The search looks among 8 crystals that contain chlorine for one with an effective electron mass of 1.227 mₑ, within 0.050 mₑ. Each candidate is calculated in turn with TPSS in Quantum ESPRESSO 7.5. The calculations used structures relaxed beforehand with r2SCAN.

For each candidate, the minimum direct gap was calculated earlier. These values appear below.

| candidate | structure | minimum direct gap (eV) |
|---|---|---|
| KICl2 | R-3m | 2.56 |
| Li5PS4Cl2 | Amm2 | 3.06 |
| NaAgCl2 | P3m1 | 2.19 |
| CsCuCl2 | Cmcm | 2.22 |
| RbICl2 | R-3m | 2.56 |
| CsICl2 | R-3m | 2.65 |
| CsKNaYCl6 | F-43m | 5.37 |
| Cs2TiCl6 | Fm-3m | 2.49 |

Among crystals that contain chlorine, a larger minimum direct gap mostly goes with a larger effective electron mass, according to earlier results. The search made use of this. The search begins with KICl2, which gives 1.125 mₑ. This is too low. A crystal with a larger minimum direct gap is next. This is CsICl2, with a minimum direct gap of 2.65 eV. It gives 1.083 mₑ. For CsICl2, the value went the wrong way. So the minimum direct gap alone does not decide the result. The search goes on. Since the result lies below the target, a crystal with a larger minimum direct gap is taken next: Li5PS4Cl2, at 3.06 eV, which gives 1.225 mₑ. This crystal is the one sought. The search needed three runs in total.